The question addressed here is which biaxial strain in the (0001) plane brings the mean nearest-neighbour distance of TaNb4P5 (P-6m2) to 2.534 Å, to within 0.001 Å, and it is answered by a series of PBEsol calculations with GPAW 26.7.0. Only the settings -2, -1, 0, +1 and +2 % are admissible in the runs, which means that the search proceeds over these values alone.

The first run, at 0 %, gives 2.522 Å.
As the current result is too low and stretching a crystal usually moves its atoms apart, the search continues on the side this indicates, with +2 %. That run gives 2.534 Å.
The target of 2.534 Å is thus met within the tolerance, which concludes the search.